Adjustment of biaxial strain in the (001) plane to reach a specified in-plane stress for MnIr (P4/mmm)

A target in-plane stress of −15.561 GPa for MnIr (P4/mmm), within 1.000 GPa, is approached by varying the biaxial strain in the (001) plane, with each run computed using LDA in VASP. Calculations were restricted to -2.4, -1.2, +1.2 and +2.4 %.

The search is started at −1.2 %, where −6.932 GPa is obtained.

Because more stretching needs more tensile stress and the current value was too high, −2.4 % was chosen for the next run, giving −15.100 GPa. This result is within the tolerance, so the search was concluded.